**Screening films that contain arsenic for a chosen electron affinity**

We seek a crystal among 12 films that contain arsenic with an electron affinity of 3.6 eV, within 0.1 eV. The electron affinity is computed for one candidate at a time. The calculations use PBEsol in Quantum ESPRESSO 7.5. Each candidate's band gap was calculated before. The values are listed here.

```
candidate           crystal structure                     film  band gap (eV)
Al2GaAsP2(11-20)                 P3m1                    5.9 Å           0.33
Ga2AsP(11-20)                     R3m                    5.9 Å           0.21
AlGaAsN(11-20)                   P3m1                    7.1 Å           0.52
Ga2In3As3P2(11-20)                R3m                    4.1 Å           1.60
AlGa3As3P(010)                     Cm                    9.9 Å           0.71
AlGaInAs3(100)                   Imm2                    8.2 Å           0.90
GaIn4AsP4(010)                     Cm                    8.2 Å           1.18
Al4GaAs2P3(11-20)                 R3m                    3.9 Å           1.93
AlGa4As4P(100)                  I-4m2                    8.0 Å           0.96
Al7Sb2As5(110)                      –  14 Å, Sb at the surface           0.22
Ga3AsP2(100)                    I-4m2                    3.9 Å           1.68
BAs(110)                  zinc blende                   10.1 Å           0.32
```

We limit the rule to films that contain arsenic. For these, earlier results show that a larger band gap mostly means a smaller electron affinity. The next candidate is chosen accordingly. The first candidate is AlGa4As4P(100). Its electron affinity comes out as 4.1 eV. The value is too high. We choose Ga3AsP2(100), whose band gap is larger, at 1.68 eV. It returns 3.6 eV. The result meets 3.6 eV. So this crystal is the answer.